We look among 12 crystals that contain fluorine for one with a band gap of 8.8 eV, within 0.1 eV. Each candidate is calculated separately with G0W0@PBE in VASP. The crystal structures had been relaxed with PBE before these calculations.

As a guide we use the mean atomic mass, known for all candidates and listed below.

<table>
<tr><th>candidate</th><th>structure</th><th>mean atomic mass (u)</th></tr>
<tr><td>RbMgF3</td><td>cubic perovskite</td><td>33.4</td></tr>
<tr><td>Rb2TiF6</td><td>P-3m1</td><td>37.0</td></tr>
<tr><td>H4NF</td><td>P6_3mc</td><td>6.2</td></tr>
<tr><td>Cs2RbInF6</td><td>Fm-3m</td><td>58.0</td></tr>
<tr><td>LaOF</td><td>half-Heusler</td><td>58.0</td></tr>
<tr><td>CsAgF2</td><td>P4/mmm</td><td>69.7</td></tr>
<tr><td>Li2ClF</td><td>P4/mmm</td><td>17.1</td></tr>
<tr><td>AgBF4</td><td>Cmcm</td><td>32.4</td></tr>
<tr><td>CsKF2</td><td>P4/mmm</td><td>52.5</td></tr>
<tr><td>Sr3CdF8</td><td>Pm-3m</td><td>43.9</td></tr>
<tr><td>KInF4</td><td>I-4m2</td><td>38.3</td></tr>
<tr><td>NaBiF4</td><td>R-3m</td><td>51.3</td></tr>
</table>

Previous results for crystals that contain fluorine indicate that the band gap is mostly smaller when the mean atomic mass is higher. That helps us choose among the candidates.

1. The first candidate is RbMgF3, and its band gap comes out as 10.9 eV.
2. The value exceeds the target, so CsKF2, with a higher mean atomic mass of 52.5 u, comes next and gives 8.0 eV.
3. From the last two results, a linear estimate gives a mean atomic mass of about 47.2 u. Among the crystals not yet calculated, Sr3CdF8 is closest with 43.9 u. Its result is 7.8 eV.
4. The value for Sr3CdF8 departs from the target, contrary to the guide. The mean atomic mass is evidently not the only thing that matters, so we keep searching. As the value falls short of the target, the next candidate is chosen with a lower mean atomic mass. This is Rb2TiF6 (37.0 u), which yields 8.8 eV.

That makes it the crystal we set out to find.